The task is to determine the share of Br replaced by Cl that brings the density of Cs2GeSnBr6 (P4/mmm) to 4.01 g/cm³ ± 0.04 g/cm³, by calculations with PBEsol in GPAW. Calculations are available only at 0, 33.3, 50, 83.3 and 100 %.

Starting at 100 %, the calculation returns 3.61 g/cm³. A value too low at the extreme setting leaves settings on one side only. Of these, 50 % comes next. Its result is 4.04 g/cm³. This is within the tolerance, and the search ends. An interpolation between the runs places the exact value of 4.01 g/cm³ near 53.5 %.